At which share of Ga replaced by In does Al2Ga3Sb5 (Cm) reach a mean nearest-neighbour distance of 2.71 Å, within 0.01 Å? I worked this out with PET-OMAD-S calculations in UPET. Only 0, 16.7, 50, 83.3 and 100 % are available as settings for these runs.

The first run, at 100 %, gave 2.73 Å. After the first result came back too high at an end of the range, the search could only go one way. 50 % was next in line and returned 2.68 Å.

A straight line through the last two runs reaches the target at about 80 %. The nearest setting available is 83.3 %, which gave 2.70 Å. With that, the target of 2.71 Å is met within the tolerance, and the search is done.